The volume per atom of Sc2GaInO6 (R3) depends on the biaxial strain in the (0001) plane. Runs with PET-OMat-S in UPET are used to find where it comes to 11.49 Å³, within 0.01 Å³. Runs can only be done at -2.25, -1.5, -0.75 and 0 %. Nothing in between is available.

A first run at 0 % gives a value of 11.76 Å³. So far the result is too high. It is known that stretching a crystal usually gives it more volume. This points to -1.5 % as the next setting, and it gives 11.58 Å³.

From a linear estimate through the last two points, the target lies near -2.25 %. The closest available setting, -2.25 %, yields 11.48 Å³. That is close enough to the target of 11.49 Å³, so the search stops here after three runs.